### Matching a wanted ionisation energy within a set of films with (001) faces that contain fluorine

Which of 9 films with (001) faces that contain fluorine has an ionisation energy of 9.8 eV, within 0.2 eV? The ionisation energy is calculated for one candidate at a time, with r2SCAN in VASP.

Earlier calculations report the band gap for all candidates. The values are collected in the following table.

```
candidate,crystal structure,film,band gap (eV)
CaZnF4(001),I4_1/a,8.2 Å,5.797
ZnF2(001),rutile,7.8 Å,4.175
NaBiF6(001),Fm-3m,13.0 Å,3.643
NaMoF6(001),Fm-3m,4.2 Å,0.688
NaBF4(001),Cmcm,10.4 Å,8.885
PbF2(001),Pnma,7.6 Å,4.988
NaF(001),rock salt,11.4 Å,6.663
PdF2(001),rutile,3.5 Å,0.228
MgF2(001),Pa-3,4.9 Å,6.753
```

Among films with (001) faces that contain fluorine, a larger band gap mostly goes with a higher ionisation energy. This follows from earlier results and guides the search. CaZnF4(001) is the first candidate. It gives 8.6 eV. This is under the target. Next is MgF2(001), with a larger band gap of 6.753 eV. The result is 8.7 eV. The result is below the target. The next choice is NaBF4(001), with a larger band gap of 8.885 eV. It gives 9.8 eV. This crystal is the one we looked for. The search ends here.